# MgZnO2 (P4/mmm): biaxial strain in the (001) plane required for a target birefringence

At what biaxial strain in the (001) plane does the birefringence of MgZnO2 (P4/mmm) come to 0.017, within 0.003? This is settled by calculations with PBEsol in VASP. No settings other than -3, -1.5, 0, +1.5 and +3 % were accessible to the calculations.

At 0 %, the first run yields 0.002. The value is too low, but one run cannot show the direction. A second run at -1.5 % gives 0.017. With this value inside the tolerance, no further runs are needed.